The electron affinity of 12 films with (001) faces is calculated one by one with r2SCAN (VASP 6.6.1) until one reaches 3.15 eV within 0.20 eV.

Band gap for each candidate, from earlier calculations:

```
candidate	crystal structure	film	band gap (eV)
Li2SO4(001)	P2_1/c	7.9 Å	6.59
MgGeO3(001)	Pnma	9.9 Å	2.52
InCl(001)	Cmcm	13.4 Å	1.97
KNaTe(001)	Pnma	18.5 Å	2.41
Si3Sn(001)	Cmcm	6.0 Å, H-capped	1.68
SnS2(001)	Fd-3m	5.2 Å	1.62
SnO2(001)	P4_2/mnm	4.8 Å	0.93
ZrTiO4(001)	P2_1	10.3 Å	3.05
MgInBr3(001)	Pnma	7.6 Å	3.51
In2O3(001)	C2/m	19.8 Å	1.35
KHgS(001)	C2/m	21.3 Å	1.31
TiO2(001)	Pnma	18.1 Å	3.04
```

Previous results for films with (001) faces: larger band gap, mostly smaller electron affinity. Used to order the candidates. The first candidate, In2O3(001), gives 5.36 eV. Above target, so larger band gap next: MgInBr3(001), band gap 3.51 eV, gives 2.84 eV. Linear estimate: band gap about 3.24 eV. Closest remaining candidate ZrTiO4(001) (3.05 eV): 1.37 eV. ZrTiO4(001) moved the result away from the target, against the rule of thumb. Band gap does not decide alone. Search continues. To bring the result up, SnS2(001) is calculated next, with a smaller band gap of 1.62 eV. It gives 4.54 eV. From the last two results, linearly, target at band gap ≈ 2.25 eV. KNaTe(001) comes closest with 2.41 eV and gives 1.25 eV. Linear estimate puts the band gap at about 1.95 eV, so InCl(001) (1.97 eV) is next. It gives 3.19 eV. This crystal fits. No further candidates checked.